## Finding the biaxial strain in the (0001) plane that gives Al2CS (R3m) the wanted band gap

We look for the biaxial strain in the (0001) plane that gives Al2CS (R3m) a band gap of 1.586 eV, within 0.010 eV. Each run is an HSE06@PBE calculation in GPAW 26.7.0. We did not relax the structures with the same method. The relaxation was done before, with PBE. The available settings are -3, -2, -1 and 0 %. No other values can be used.

The first run is at 0 %. It gives 1.775 eV. The first run used the setting at one end of the range, and its value is too high. Only settings on one side are left. The next run uses -1 %. It gives 1.717 eV. We draw a straight line through the last two results. It meets the target at about -3.3 %. We run at -3 %, the closest setting we have, and get 1.579 eV. This lies within the tolerance. The search took three runs.